**Finding the strain along [111] under uniaxial stress that gives Li2S (antifluorite) the wanted band gap**

Let's find which strain along [111] under uniaxial stress brings the band gap of Li2S (antifluorite) to 3.166 eV, within 0.006 eV. The calculations use PBEsol in VASP 6.6.1. The set of possible runs is limited to -3, -2, -1 and 0 %.

The first run, at 0 %, gives 3.203 eV.
So the opening run was at the edge of the range, and it gave too high a value. There is no room to go further out, which means every remaining candidate is on one side. We take −2 % next and get 3.126 eV.
If we draw a straight line through the last two runs, it reaches the target at about −1.0 %. The nearest setting we can use is −1 %, and that gives 3.166 eV.
This result is within the tolerance, which ends the search.